Among 14 point defects in crystals that contain cobalt, one with a substitution energy of 0.378 eV, within 0.090 eV, is sought. Calculations use PET-MAD-S 1.6 in UPET, for one candidate at a time.

The table below gives the change in volume per atom of every candidate. These values come from earlier calculations.

\begin{tabular}{lrrr}
\hline
candidate & crystal structure & defect & change in volume (\%) \\
\hline
ScCo3B2 & P6/mmm & Ta-doped, cell of 36 atoms & -0.604 \\
Hf4Co7Ge6 & Im-3m & Ti-doped, cell of 34 atoms & -0.890 \\
Co2CuS4 & spinel & Ag-doped, cell of 28 atoms & 2.305 \\
TaCo6Mo & P4/mmm & Sc-doped, cell of 32 atoms & 0.398 \\
Al6CoNiCu2 & P3m1 & Cd-doped, cell of 30 atoms & 2.759 \\
Co4SiGe3 & R3 & Bi-doped, cell of 32 atoms & 4.859 \\
TaCo2Ir & P4/mmm & Pd-doped, cell of 32 atoms & -0.019 \\
Nb4CoP & P4/mcc & As-doped, cell of 24 atoms & 1.135 \\
CoGe & P2\_13 & Si-doped, cell of 32 atoms & -0.798 \\
ZrCo2Si2 & I4/mmm & Ga-doped, cell of 25 atoms & 0.892 \\
CoPtSi2 & Pmn2\_1 & Ag-doped, cell of 32 atoms & 0.567 \\
TiCo6W & P4/mmm & Hf-doped, cell of 32 atoms & 1.304 \\
AlCo & CsCl type & Ge-doped, cell of 32 atoms & 0.215 \\
AlCo2Si2 & P-3m1 & In-doped, cell of 45 atoms & 1.899 \\
\hline
\end{tabular}

Earlier work on point defects in crystals that contain cobalt shows a trend. A larger change in volume per atom mostly comes with a higher substitution energy. The next candidate is chosen with this in mind.

For In-doped AlCo2Si2, the first candidate, the substitution energy is 1.750 eV. The result is too high. We turn to a smaller change in volume per atom and choose Pd-doped TaCo2Ir (-0.019 %). It yields 0.605 eV. A linear estimate from the last two results points to a change in volume per atom near -0.399 %. The closest remaining candidate is Ta-doped ScCo3B2 (-0.604 %). Its result is 0.749 eV. This result goes the wrong way. By the rule of thumb, Ta-doped ScCo3B2 should have come closer. Clearly the change in volume per atom is not the only factor. The search continues. Since the result is too high, Ti-doped Hf4Co7Ge6 comes next. Its change in volume per atom of -0.890 % is smaller. The calculation gives 0.347 eV. The crystal matches the target within the tolerance. The search ends.